We search for the strain along [100] under uniaxial stress that brings the volume per atom of GaAlP2 (P-4m2) to 21.106 Å³, allowing 0.020 Å³, using rev-vdW-DF2 in CP2K 2026.2. Calculations can be done at -1.5, 0, +1.5 and +3 % only, which sets the resolution of the answer.

At +1.5 %, the first result is 20.976 Å³. The value so far is too low. Since stretching a crystal usually gives it more volume, the next run moves to +3 %. It gives 21.110 Å³. That meets the target of 21.106 Å³ within the tolerance. The search ends after two runs. Exactly 21.106 Å³ would occur at about +2.96 %, interpolated between the runs.